Finding the share of P replaced by Sb that gives B2PN (P3m1) a chosen density

At which share of P replaced by Sb does the density of B2PN (P3m1) equal 4.1 g/cm³, within 0.1 g/cm³? Calculations with PBE in VASP settle it. Only 0, 33.3, 66.7 and 100 % can be used. Other settings are not available for runs.

A first calculation at 0 % gives 3.1 g/cm³.
Run one sat at the edge of the available settings. It came out too low. The remaining candidates all lie on one side. Next is 33.3 %. Its value is 4.1 g/cm³.
This lies within the tolerance. The search took two runs.